Using MACE-MPA-0+D3(BJ) in MACE, we look for the biaxial strain in the (0001) plane that gives GaAlN2 (P3m1) an in-plane stress of 3.127 GPa, within 0.600 GPa. Only a discrete set of settings can be examined here, namely -1.5, -0.75, +0.75 and +1.5 %.

At +1.5 %, the starting point, the result is 5.991 GPa.
It helps here to recall that more stretching needs more tensile stress. The value obtained so far is too high, so the next run uses -0.75 %, on the side this indicates, and yields -3.326 GPa.
By a linear estimate from the two latest runs the target lies at about +0.81 %, so the next run is made at +0.75 %, the nearest setting available. It gives 3.095 GPa.
That is within the tolerance, and the search stops here.